At which biaxial strain in the (001) plane does the volume per atom of SrTiO3 (cubic perovskite) come to 12.92 Å³, within 0.02 Å³? Runs with PBE+U in SIESTA were made to find out. The set of settings was fixed in advance at 0, +0.8, +1.6 and +2.4 %, so runs could be made at these values only.

At 0 %, the first run gave 12.47 Å³. With the value so far too low, the search moved to the side indicated by the physics, because stretching a crystal usually gives it more volume. The run at +0.8 % gave 12.61 Å³. From the last two runs, a linear estimate pointed to about +2.57 %. At +2.4 %, the nearest setting available, the result was 12.91 Å³. The value lay within the tolerance, which ended the search.